Selection of crystals of three elements by minimum optical phonon frequency

Among 12 crystals of three elements, one with a minimum optical phonon frequency of 36.9 cm⁻¹, within 4.0 cm⁻¹, was sought. Each candidate was calculated in turn with PET-OMat-S in UPET 0.3.1. Before the search, the bulk modulus of each candidate was already known from earlier calculations:

| candidate | bulk modulus (GPa) |
|---|---|
| ZnCrSe2 (P3m1) | 54.4 |
| Al4GaSb5 (R3m) | 48.4 |
| Al3CuIr (P3m1) | 131.6 |
| Ti2Nb3N5 (I4/mmm) | 281.0 |
| Zr4HfN5 (R-3m) | 238.7 |
| Ga2InBi3 (I-4m2) | 33.4 |
| TaVGe4 (Pmc2_1) | 137.4 |
| FeCoNi6 (P4/mmm) | 174.2 |
| TiTa7C8 (Pmmm) | 312.2 |
| Zn5Te4Se (R3m) | 44.7 |
| ZrTa3C4 (C2/m) | 286.2 |
| SiGePb (C2/m) | 48.9 |

Candidates were chosen using a trend seen in earlier results for crystals of three elements, where a higher bulk modulus mostly came with a higher minimum optical phonon frequency.

First, Ga2InBi3 was calculated, giving 22.2 cm⁻¹.

Being too low, this pointed to a crystal with a higher bulk modulus. The choice was ZnCrSe2, with 54.4 GPa, and it gave 44.6 cm⁻¹.

The straight line through the two latest results met the target at a bulk modulus of about 47.2 GPa, and Al4GaSb5, at 48.4 GPa, was the nearest candidate left. It gave 34.8 cm⁻¹.

This was the crystal that had been looked for, and the search ended after three runs.